# Finding a crystal with a set effective hole mass among crystals of space group Fm-3m

I have 11 crystals of space group Fm-3m to choose from, and I want one with an effective hole mass of 1.13 mₑ within 0.03 mₑ. I compute the effective hole mass for one candidate at a time, with PBE in FLEUR MaX-R8.1. All structures were relaxed beforehand with PBEsol, and I kept them fixed for the calculations reported here. Before choosing, I collected the band gap of each candidate from earlier calculations, as shown in the following table.

\begin{tabular}{lr}
\hline
candidate & band gap (eV) \\
\hline
Rb2KBiF6 & 4.778 \\
K2CuAsCl6 & 0.445 \\
Li3Sb & 0.720 \\
HfTiPb2O6 & 2.444 \\
TaAlPb2O6 & 2.734 \\
Cs2LiAlH6 & 2.285 \\
K2AgSbCl6 & 1.167 \\
ZrSn2PbO6 & 1.814 \\
Sr2TiSnO6 & 3.214 \\
Cs2CdPbF6 & 3.700 \\
Li3Bi & 0.381 \\
\hline
\end{tabular}

Among crystals of space group Fm-3m, earlier results show that a larger band gap mostly goes with a larger effective hole mass. I let this guide which candidate to try.

1. The first calculation, for Cs2LiAlH6, gives 0.78 mₑ.
2. The value is too low. So the next pick is Sr2TiSnO6, whose band gap is larger, at 3.214 eV. It gives 1.11 mₑ.

With this result, I have found the crystal I was looking for, after two runs.